Our goal was a lattice parameter c of 5.5134 Å, within 0.0070 Å, for BeSe (NiAs type). The question was which pressure gave this, and we found out by calculation with r2SCAN in the unnamed plane-wave code. We could only run calculations at 0, 2, 4, 6 and 8 GPa, so we limited the search to these settings.

We began with a run at 0 GPa, which gave 5.5504 Å. At this point the value was too high. We knew that pressure usually shortens the lattice parameters, so we chose 2 GPa as the next setting, on the side that this pointed to. It gave 5.5110 Å. The value lay within the tolerance, and the search was complete after two runs.